The search covers 12 crystals of space group Pmn2_1 and seeks a formation energy of -2.7726 eV/atom, within 0.1000 eV/atom. Each step is one SevenNet-0 calculation in SevenNet 0.13.0. The mean atomic mass of each candidate is already known:

| candidate | mean atomic mass (u) |
|---|---|
| LiYTi2O6 | 28.76 |
| CoCuSiGe | 55.80 |
| Tl2Ag2AsCl | 122.48 |
| YTi2CuO6 | 34.42 |
| ZrTiO4 | 33.85 |
| HfNF | 70.50 |
| MnCoB2 | 33.87 |
| AlCuTe2 | 86.43 |
| Cs3KP2O6F2 | 45.27 |
| Pb2SeS | 131.36 |
| PdPtGe2 | 111.69 |
| PbSO4 | 50.54 |

Earlier results for crystals of space group Pmn2_1 show that those with a higher mean atomic mass mostly have a higher formation energy. This guides the choice.

First candidate: ZrTiO4, with -3.1414 eV/atom. The value falls short of the target, so the choice moves to a higher mean atomic mass. Cs3KP2O6F2 (45.27 u) gives -2.4325 eV/atom. The last two results give a linear estimate of about 39.79 u for the mean atomic mass. Among the rest, YTi2CuO6 (34.42 u) is nearest. It gives -2.7566 eV/atom. This matches the target of -2.7726 eV/atom, so this crystal is the one sought. The search ends after three runs.